This record addresses the following question: at which strain along [110] under uniaxial stress does the volume per atom of GaAlSb2 (P-4m2) reach 30.26 Å³, within 0.02 Å³? The answer is determined by calculations with PBE in the unnamed plane-wave code. Calculations are available only at the following settings: 0, +1, +2 and +3 %.

At 0 %, the initial calculation yields 30.07 Å³. As stretching a crystal usually gives it more volume, and the value obtained so far was too low, the search continued with +2 %. The result was 30.31 Å³. Between 0 % and +2 % the result passes the target. The intermediate setting +1 % is therefore tried, giving 30.19 Å³. For this entry no available setting is accepted. The target, 30.26 Å³, falls between the results at +1 % and +2 %, two neighbouring settings, and neither is within the tolerance. The closest value, 30.31 Å³, comes from +2 %. On a straight line between the two results the target corresponds to about +1.6 %.